**Screening crystals that contain copper by effective electron mass**

Which of 15 crystals that contain copper has an effective electron mass of 0.681 mₑ, within 0.020 mₑ? Each candidate is calculated in turn. The calculations use HSE06 in the unnamed plane-wave code.

Earlier calculations give the band gap of each candidate. The table lists them.

```
candidate     structure  band gap (eV)
GaCuO2             R-3m            2.4
ZnCu2GeTeSe3         P1            1.1
ZrZnCu2Se4          I-4            1.9
CaCu2Se2          P-3m1            1.8
LaCuO2             R-3m            3.9
ScCuTe2           I-42d            1.9
CaCu2Te2          P-3m1            1.9
YCuSeO           P4/nmm            2.4
MgCu2SiSe2S2       Fmm2            2.4
Cu2B2Te3S            C2            1.6
AlCuO2             R-3m            3.5
InCu2BSe4           I-4            1.8
InCuO2             R-3m            1.7
ZnGa2CdCu2S6         P1            1.6
InCuSeS              Cc            1.1
```

Earlier results cover crystals that contain copper. In them, a larger effective electron mass usually accompanies a larger band gap. That trend guides which candidate comes next. A first calculation for CaCu2Te2 gives 0.383 mₑ. The value falls short. A larger band gap should help. GaCuO2 has 2.4 eV and gives 0.464 mₑ. A straight line through the last two results puts the target at a band gap of about 3.7 eV. Of the remaining candidates, LaCuO2 comes nearest, at 3.9 eV. It gives 0.690 mₑ. It matches the target of 0.681 mₑ. The search stops after three runs.